Search among crystals of space group P-6m2 for a target density

This entry searches 15 crystals of space group P-6m2 for a density of 16.03 g/cm³ within 0.40 g/cm³. Each candidate is calculated in turn with PBE in the unnamed plane-wave code. The mean atomic mass is already known for each candidate:

| candidate | mean atomic mass (u) |
|---|---|
| Au2TeS3 | 103 |
| Be7Te | 24 |
| Zr2BeMo3 | 80 |
| Ti2GaS3 | 44 |
| BeB | 10 |
| Si4P | 29 |
| Sc | 45 |
| AlCu5 | 57 |
| Sc5S | 43 |
| Rh3Ir2 | 139 |
| W2MoC4 | 73 |
| Y2Si3O | 46 |
| Zr2SbH | 76 |
| Sb | 122 |
| Zr5Cl | 82 |

In earlier results for crystals of space group P-6m2, those whose mean atomic mass is higher mostly have a higher density. The selection follows this rule, restricted to crystals of space group P-6m2.

1. The search begins with Ti2GaS3, whose density comes out at 4.19 g/cm³.
2. This is too low, so a crystal with a higher mean atomic mass is next: Rh3Ir2, with 139 u. It gives 16.11 g/cm³.

The search stops here, since this crystal meets the target. Total: two runs.